Searching crystals that contain lanthanum for a wanted minimum direct gap

We looked for a crystal among 8 crystals that contain lanthanum whose minimum direct gap is 3.99 eV, with a tolerance of 0.10 eV. Each candidate was calculated in turn with PBE+D3(BJ) in Quantum ESPRESSO. The structures we used were relaxed beforehand with a different method, PBE.

Here is the mean atomic mass of each candidate, which is known before the search starts.

| candidate | structure | mean atomic mass (u) |
|---|---|---|
| LaLuO3 | P3m1 | 72.38 |
| LaIO | P4/nmm | 93.94 |
| LaLuAl2O6 | R32 | 46.38 |
| CsLaNF | R3m | 76.21 |
| La2CdS4 | spinel | 74.07 |
| LaAl2BiO6 | R32 | 49.78 |
| LaClO | P4/nmm | 63.45 |
| La2O3 | P-3m1 | 65.16 |

Among crystals that contain lanthanum, earlier results show that a smaller minimum direct gap is mostly found where the mean atomic mass is higher. This guided our choice.

The first candidate is LaLuAl2O6, and its minimum direct gap comes out as 4.98 eV. This is higher than we want, so we went to LaClO, whose mean atomic mass of 63.45 u is higher. We get 4.16 eV. Drawing a straight line through the two latest results, we expect the target near a mean atomic mass of 66.99 u. The closest remaining candidate is La2O3 at 65.16 u, which gives 3.98 eV. This matches 3.99 eV within the tolerance, so the search is over.